To find the biaxial strain in the (0001) plane that gives AlGa2InO6 (P-3m1) a volume per atom of 10.526 Å³ (within 0.010 Å³), I ran a series of PET-MAD-S 1.6 calculations in UPET. Only the following settings can be run: -1, -0.5, 0, +0.5 and +1 %.

I started at 0 %, which gives 10.628 Å³. So far the result is too high, and because stretching a crystal usually gives it more volume, the search moves to -1 %. That run gives 10.486 Å³. A straight line through the last two runs reaches the target at about -0.72 %. The nearest available setting is -0.5 %, which gives 10.557 Å³. The neighbouring settings -1 % and -0.5 % give results on either side of 10.526 Å³, but both miss the tolerance, and there is nothing in between to try. The better of the two is -0.5 %, with 10.557 Å³. Linear interpolation between them suggests the target would be reached at about -0.72 %.